# Effect of strain along [001] under uniaxial stress on the volume per atom of InSb (Cmcm)

Calculations with PBEsol in VASP 6.6.1 were run to find the strain along [001] under uniaxial stress that brings the volume per atom of InSb (Cmcm) to 27.33 Å³, within 0.02 Å³. For this search, the permitted settings are -0.8, 0, +0.8 and +1.6 % and no others.

Starting at 0 %, the calculation yields 27.03 Å³. So far the value is too low. Since stretching a crystal usually gives it more volume, the next setting lies on the side that corrects this, and +0.8 % gives 27.18 Å³. According to a straight line through the last two runs, about +1.60 % should meet the target. The run at +1.6 %, the closest setting, gives 27.33 Å³. The target of 27.33 Å³ is met within the tolerance, and no further runs are needed.